At which pressure does the width of the top valence band of MgSe (rock salt) come to 3.24 eV, within 0.05 eV? Calculations with PBE in the unnamed plane-wave code are used to answer this. No runs can be made at settings other than -2, 0, 0.9, 2.1, 4.5, 9, 15, 22.5 and 30 GPa.

The initial run is at 0 GPa. It gives 2.46 eV.

The value is too low. A single run gives no direction, so a second run follows at 2.1 GPa, giving 2.55 eV.

A straight line through the last two runs reaches the target at about 18.20 GPa. The nearest available setting is 15 GPa, which gives 3.01 eV.

A linear estimate based on the last two runs gives roughly 21.45 GPa. The next run uses 22.5 GPa, nearest to that, and yields 3.22 eV.

This is within the tolerance, and the search ends here.